## The effective hole mass of crystals of space group Cm that contain sulfur: a targeted search

Aim of this experiment: find, among 12 crystals of space group Cm that contain sulfur, one with an effective hole mass of 0.25 mₑ (tolerance 0.02 mₑ). Method: PBE+D3(BJ) in SIESTA, one candidate after the other.

Previous calculations provide the band gap of all candidates, and we summarise them in the table that follows.

```
candidate      band gap (eV)
Mg2Zn2Cd2S5O           1.362
Ga4Se3S                0.936
Ga2In4Se5S             0.541
Mg6Te3Se2S             1.985
Al2GaIn3Se4S2          0.964
Al3Ga2InSe4S2          1.248
AlGaInSe2S             1.142
Sn5Se7S3               0.601
Al2GaSe2S              1.228
Ga8TeSe6S              0.654
Si2SeS3                2.293
Al3In3Se4S2            1.068
```

To guide the choice, we rely on a trend seen in earlier results for crystals of space group Cm that contain sulfur: where the band gap is larger, the effective hole mass is mostly larger as well.

We start with Al2GaSe2S and obtain an effective hole mass of 0.40 mₑ.

We are above the target and go to a smaller band gap: the calculation for Al2GaIn3Se4S2, with a band gap of 0.964 eV, yields 0.29 mₑ.

The last two results, on a straight line, point to a band gap of roughly 0.868 eV. Among those left, Ga4Se3S is closest (0.936 eV). Result: 0.24 mₑ.

The search is complete: this is the crystal we were after, found after three runs.